The question is at which biaxial strain in the (001) plane the minimum direct gap of Ba2YInSe5 (Cmc2_1) reaches 1.601 eV. A tolerance of 0.005 eV is allowed. Calculations with r2SCAN in VASP answer it. Only the following settings can be computed: -1, -0.5, 0, +0.5 and +1 %.

First run: at +1 %, the value is 1.577 eV. An extreme setting was tried first. The value there is too low. Only one direction is left open. Setting 0 % is run next. It yields 1.624 eV. A linear estimate puts the target at about +0.49 %. The closest setting we can use is +0.5 %. This yields 1.601 eV. That lies within the tolerance. The search took three runs.